Which biaxial strain in the (001) plane gives GeSnO4 (Pnc2) the wanted volume per atom

Target: a volume per atom of 10.26 Å³, within 0.04 Å³, for GeSnO4 (Pnc2). Setting varied: biaxial strain in the (001) plane. Method: rigid-ion Morse in LAMMPS 22 Jul 2025. The accessible settings are limited to -3, -1.5, 0, +1.5 and +3 %.

Starting at 0 %, the value is 10.63 Å³. The current value is too high, and stretching a crystal usually gives it more volume. This points to -3 % as the next setting. It gives 10.29 Å³. This matches the target within the tolerance. The search ends here, after two runs.